Target: volume per atom of Li2Sn2C3 (R3m) equal to 13.351 Å³ ± 0.040 Å³, varying the pressure. Method: PBEsol, run in VASP. Runs can be performed at 0, 2, 4 and 6 GPa, and at no other setting.

The first run, at 6 GPa, gives 13.091 Å³.

The current result is too low, and pressure lowers the volume per atom. The search therefore moves to 4 GPa. Result: 13.325 Å³. The tolerance is met, and no further runs are needed. The search took two runs.